Candidates: 12 crystals that contain oxygen. Wanted: a minimum direct gap of 5.64 eV, tolerance 0.20 eV. The minimum direct gap is computed candidate by candidate with G0W0@PBE in VASP. Structures come from an earlier relaxation with PBEsol. Known mean atomic mass of each candidate:

```
candidate	mean atomic mass (u)
ScGaCu2O4 (P-3m1)	38.22
Ba2ZrTiO6 (Fm-3m)	50.97
AgAu3O2 (R-3m)	121.80
SiCO4 (F-43m)	17.35
ZrTiPb2O6 (Amm2)	64.95
RbLaTiO4 (I4mm)	48.03
ZrHfSn2O6 (R3m)	60.31
Rb2IBrO6 (Cm)	47.37
Na2TiMoO6 (R3)	28.58
MgO2 (R-3m)	18.77
ScGaO3 (P6_3/mmc)	32.54
AlHO2 (Pmn2_1)	15.00
```

Guide for this search: among crystals that contain oxygen, those with a higher mean atomic mass mostly have a smaller minimum direct gap. This comes from earlier results.

ScGaO3 is calculated first. It gives 4.83 eV.

Too low. So the next pick has a lower mean atomic mass. MgO2, with 18.77 u, gives 5.54 eV.

This is the crystal the search was for. The search ends.